Calculations with PBE+D3(BJ) in GPAW 26.7.0 are used to find the thickness of a film with (11-20) faces at which the electron affinity of GaAlN2 (P3m1) comes to 3.52 eV, to within 0.02 eV. The crystal structures had been relaxed with PBEsol beforehand. Calculations are available only at 4.7, 6.3, 7.9 and 9.4 Å.

Initially, a run is made at 9.4 Å. It returns 3.41 eV. A value that is too low at the very edge of the range leaves only one direction open. Accordingly, 6.3 Å is tried next, with a result of 3.53 eV. With this result inside the tolerance, the search is complete after two runs.